**Adjustment of strain along [100] under uniaxial stress to reach a set transverse strain for W2MoSi6 (C2/m)**

This search determined the strain along [100] under uniaxial stress at which the transverse strain of W2MoSi6 (C2/m) equalled 0.11 % within 0.03 %, using PBEsol in VASP. Calculations could be carried out only at -1.5, -0.75, +0.75 and +1.5 %.

A first calculation at -1.5 % yielded 0.27 %.

The value so far was too high. Since a crystal that is stretched in one direction usually shrinks across it, the next run used +0.75 %, which gave -0.13 %.

A linear estimate from the last two runs gave about -0.60 %, and the calculation was therefore made at -0.75 %, the nearest setting, yielding 0.13 %.

This was within the tolerance, and the search ended.

A record of all runs, kept in the order in which they were made, follows.

```
strain (%),transverse strain (%)
-1.5,0.27
0.75,-0.13
-0.75,0.13
```